For Ge (diamond), the biaxial strain in the plane normal to [111] was sought at which the volume per atom equalled 22.66 Å³ to within 0.04 Å³. All runs used r2SCAN in the unnamed code. Runs were restricted to -2.08, -0.83, -0.42 and 0 %.

The first run, at -0.83 %, gave 22.53 Å³.

Because stretching a crystal usually gives it more volume, and because the value so far was too low, the search continued with 0 %. This run gave 22.84 Å³.

A linear estimate from the last two results put the target at about -0.48 %. The run was made at -0.42 %, the closest setting, and gave 22.68 Å³.

This satisfied the target value, 22.66 Å³, within the tolerance. The search was stopped after three runs.